Using PBE in Quantum ESPRESSO, we calculate the defect formation energy of 12 chlorine vacancies one by one until one comes within 0.100 eV of 1.900 eV.

We start from the maximum shift of a host atom of the candidates, which earlier calculations have already provided.

```
candidate,crystal structure,defect,max. shift of a host atom (Å)
CsRbClF,P4mm,"Cl vacancy, cell of 31 atoms",0.074
CsSrCl3,Cmcm,"Cl vacancy (4-fold site), cell of 29 atoms",0.061
K3Mn2Cl7,I4/mmm,"Cl vacancy (site 3 of 3), cell of 23 atoms",0.287
Au2BrCl,I4_1md,"Cl vacancy, −2.4% biaxial strain in the (001) plane, cell of 31 atoms",0.840
LuBi2ClO4,P4/mmm,"Cl vacancy, cell of 31 atoms",0.020
CdCl2,–,"Cl vacancy, sheet, cell of 35 atoms",0.162
CsScCl3,P6_3/mmc,"Cl vacancy, cell of 29 atoms",0.128
RbNiCl3,P6_3/mmc,"Cl vacancy, cell of 29 atoms",0.147
CsK3Cl4,Pm-3m,"Cl vacancy (next to 6 K), cell of 31 atoms",0.084
NaCl,rock salt,"Cl vacancy, cell of 31 atoms",0.035
Li6ZnCl8,Fm-3m,"Cl vacancy (6-fold site), cell of 29 atoms",0.020
CsMgCl3,P6_3/mmc,"Cl vacancy, cell of 29 atoms",0.106
```

In earlier results for chlorine vacancies, the crystals with a lower defect formation energy were mostly the ones with a larger maximum shift of a host atom, so we use the maximum shift of a host atom to guide the search.

1. Our first calculation is for the Cl vacancy in CsMgCl3. The result is 4.283 eV.
2. Too high, so the next candidate should have a larger maximum shift of a host atom. We take the Cl vacancy in K3Mn2Cl7 (0.287 Å) and get 3.163 eV.
3. That is too high, so we pick a crystal with a larger maximum shift of a host atom next: the Cl vacancy in Au2BrCl, whose maximum shift of a host atom is 0.840 Å. It gives 1.898 eV.

The Cl vacancy in Au2BrCl meets the target with 1.898 eV, close enough to 1.900 eV. That took three runs.